Determination of the biaxial strain in the (110) plane that sets the density of SrTe (rock salt)

Target: a density of 5.025 g/cm³ for SrTe (rock salt), within 0.010 g/cm³. Parameter: biaxial strain in the (110) plane. Method: PBEsol in GPAW. Settings other than -1.2, 0, +1.2 and +2.4 % cannot be run.

At 0 %, the calculated value is 4.953 g/cm³. The current result is too low. Since stretching a crystal usually lowers its density, the next run uses −1.2 %, on the side this indicates. It gives 5.031 g/cm³.

The deviation from the target is within the tolerance, which ends the search. Interpolated between the calculated settings, the point at which the value equals 5.025 g/cm³ lies at about −1.11 %.